Setting the electron affinity of AlN (wurtzite) through the thickness of a film with (10-10) faces

For AlN (wurtzite), an electron affinity of 2.79 eV is wanted, within 0.01 eV. The thickness of a film with (10-10) faces that gives it is found from LAK calculations in VASP 6.6.1. The crystal structures were relaxed beforehand with PBE. This is a different method. No settings other than 5.4, 8.1, 10.8 and 13.5 Å can be used for the runs.

The first run is made at 8.1 Å. It gives 2.88 eV. The value is too high. Which way to go cannot be told from one run. A second run at 5.4 Å gives 2.94 eV. The wrong way was taken. The search turns back, to 10.8 Å. There, 2.79 eV is found. With this, the tolerance is met after three runs. No further runs are made.